For Mg3Zn4CdO8 (Pm), the biaxial strain in the (001) plane is sought at which the volume per atom equals 13.01 Å³, within 0.03 Å³. Calculations with PBE, carried out in VASP, provide the answer. Only the settings -1.5, 0, +1.5 and +3 % are accessible to calculation.

The first run, at +3 %, gives 13.14 Å³. The value obtained so far is too high. Since stretching a crystal usually gives it more volume, the next run is made at 0 %, which gives 12.83 Å³. On a linear estimate from the preceding two runs, the target should be met near +1.7 %. The next run is at +1.5 %, the nearest setting available, and gives 13.01 Å³. This value lies within the tolerance, so no further runs are needed.